### Setting the biaxial strain in the (0001) plane for a given density of Li4PCl (R-3m)

Sought is the biaxial strain in the (0001) plane at which Li4PCl (R-3m) has a density of 1.509 g/cm³ (within 0.005 g/cm³). Calculations with vdW-DF-cx in SIESTA are used for this. Runs may be carried out at -4.5, -3, -1.5 and 0 %, and at no other settings.

A starting run at 0 % yields 1.404 g/cm³. Because stretching a crystal usually lowers its density, a value that is too low indicates on which side the next setting should lie. The setting -1.5 % was taken and yielded 1.437 g/cm³. About -4.8 % is obtained as a linear estimate from the last two runs. -4.5 % is the nearest setting available, and 1.510 g/cm³ is found there. The result lies close enough to the target, and no further runs are needed. In total, three runs were made.